The aim is to determine the thickness of a film with (001) faces at which the minimum direct gap of MgC2 (I4/mmm) reaches 4.11 eV to within 0.05 eV. The question is addressed through calculations with HSE06@PBE in GPAW 26.7.0. The crystal structures used in these calculations had previously been relaxed with PBE. Runs were possible at 5.6, 8.4, 11.3 and 14.1 Å only, and the discussion below is confined to these settings.

The first calculation, at 5.6 Å, gives 4.76 eV. An extreme setting was chosen for the first run, and the result exceeds the target. Consequently the search is confined to one side of the range. The next run, at 11.3 Å, returns 3.92 eV. With the target bracketed by the runs at 5.6 Å and 11.3 Å, the next setting, 8.4 Å, is taken from between them. It yields 4.12 eV. As this value is within the tolerance of the target, the search is concluded, having required three runs in total.

The runs described above are collected in the table below, in the order in which they were carried out.

| thickness (Å) | minimum direct gap (eV) |
|---|---|
| 5.6 | 4.76 |
| 11.3 | 3.92 |
| 8.4 | 4.12 |